We search 10 crystals that contain nickel for a mean nearest-neighbour distance of 2.5497 Å. The tolerance is 0.0200 Å. Candidates are calculated one after the other with revTPSS in VASP 6.6.1. We already know the mean atomic mass of all candidates. The table shows it.

```json
[
  {"candidate": "AlGaNi12Si2", "structure": "I4/mmm", "mean atomic mass (u)": 53.6},
  {"candidate": "Ni2Sn", "structure": "P6_3/mmc", "mean atomic mass (u)": 78.7},
  {"candidate": "Ni2Si", "structure": "P6_3/mmc", "mean atomic mass (u)": 48.5},
  {"candidate": "MgNi3B", "structure": "Pm-3m", "mean atomic mass (u)": 42.2},
  {"candidate": "FeNi2O4", "structure": "spinel", "mean atomic mass (u)": 33.9},
  {"candidate": "NiRu", "structure": "R-3m", "mean atomic mass (u)": 79.9},
  {"candidate": "TiGaNi2", "structure": "Heusler", "mean atomic mass (u)": 58.7},
  {"candidate": "TiNi2Sn", "structure": "Heusler", "mean atomic mass (u)": 71.0},
  {"candidate": "AlNi", "structure": "CsCl type", "mean atomic mass (u)": 42.8},
  {"candidate": "NbAl2Ni", "structure": "I-4m2", "mean atomic mass (u)": 51.4}
]
```

The choice follows a trend from earlier results for crystals that contain nickel: where the mean atomic mass is higher, the mean nearest-neighbour distance is mostly larger.

1. For AlNi, the first candidate, the mean nearest-neighbour distance is 2.4770 Å.
2. Since this is too low, a crystal with a higher mean atomic mass is taken next: Ni2Si, with a mean atomic mass of 48.5 u, which gives 2.3039 Å.
3. The result for Ni2Si moved away from the target, against the rule of thumb. So mean atomic mass is not all that counts. The search goes on. Since the value is too low, we try TiGaNi2. Its mean atomic mass of 58.7 u is higher. The result is 2.5149 Å.
4. Below the target, the search moves to a higher mean atomic mass and takes Ni2Sn (78.7 u). This gives 2.4935 Å.
5. Ni2Sn breaks the rule of thumb. Its result lies further from the target. Other factors besides mean atomic mass matter. The search continues. Since the value is too low, we try NiRu. Its mean atomic mass of 79.9 u is higher. The result is 2.5565 Å.

This crystal matches the target of 2.5497 Å. No further candidates are needed.